Aim: find the biaxial strain in the (001) plane at which MgTe3 (P-42_1m) has a volume per atom of 32.45 Å³, within 0.04 Å³. Calculations with PBEsol in the unnamed code. Available settings for the runs: -3, -2, -1 and 0 %. No other values can be run.

Initial setting 0 %. Result: 32.77 Å³.

The value is too high. Stretching a crystal usually gives it more volume, so the search moves to -1 %, which gives 32.43 Å³.

The target was 32.45 Å³, and this result is within tolerance. Done.

Interpolation between runs puts exactly 32.45 Å³ at about -0.94 %.